The maximum zone-centre phonon frequency without LO shift of crystals that contain gallium and how to select by it

Consider 15 crystals that contain gallium. Using PBEsol in the unnamed plane-wave code, we calculate the maximum zone-centre phonon frequency without LO shift candidate by candidate until one reaches 220.93 cm⁻¹ within 20.00 cm⁻¹. The table below lists, for each candidate, the bulk modulus obtained in earlier calculations.

| candidate | bulk modulus (GPa) |
|---|---|
| Ga7Sb3As4 (R3m) | 59 |
| Ga2In2Sb3As (Pmm2) | 50 |
| MnGaCo2 (Heusler) | 220 |
| Ga6Sb3As2P (P3m1) | 60 |
| BaMgGa3 (I-4m2) | 48 |
| Sc2GaIn2N5 (C2/m) | 197 |
| Ga3In2N5 (I-4m2) | 164 |
| Al2Ga4P3N3 (P3m1) | 117 |
| NaGaSnS4 (I-4) | 21 |
| Ga3SbAsP (Imm2) | 66 |
| Ga5AsP4 (R3m) | 82 |
| Ga4C3 (R-3m) | 148 |
| Sc2GaIn2N5 (R-3m) | 200 |
| Ga6PN5 (P3m1) | 156 |
| GdGa3O6 (R3) | 174 |

Earlier results for crystals that contain gallium show that those with a higher bulk modulus mostly have a higher maximum zone-centre phonon frequency without LO shift, and we use this to guide the choice among the candidates.

The search opens with MnGaCo2, whose maximum zone-centre phonon frequency without LO shift is 269.54 cm⁻¹.

This is too high, so we turn to a crystal with a lower bulk modulus: Sc2GaIn2N5 (R-3m), whose bulk modulus is 200 GPa. It gives 621.41 cm⁻¹.

Contrary to our rule of thumb, Sc2GaIn2N5 (R-3m) takes us further from the target. Clearly the bulk modulus does not decide everything, and the search goes on. We are above the target and therefore move to a lower bulk modulus. For Ga6Sb3As2P, at 60 GPa, we find 344.15 cm⁻¹.

The value lies above the target, so the next candidate should have a lower bulk modulus. We take BaMgGa3, with 48 GPa, and obtain 233.82 cm⁻¹.

The result meets the condition, so this is the crystal sought, found after four runs.